The in-plane stress of Co3RuSi3Ge (R3) should come to -2.311 GPa, within 0.500 GPa. Calculations in UPET with PET-OMat-S show at which biaxial strain in the (0001) plane this happens. Runs are possible only at -1.5, -0.75, +0.75 and +1.5 %.

A run at +0.75 % opens the search with 2.498 GPa. The current result is too high. It is known that more stretching needs more tensile stress. This points to -0.75 %, which gives -2.660 GPa. This lies within the tolerance, so the search ends after two runs. To reach -2.311 GPa exactly, interpolation suggests a setting of about -0.649 %.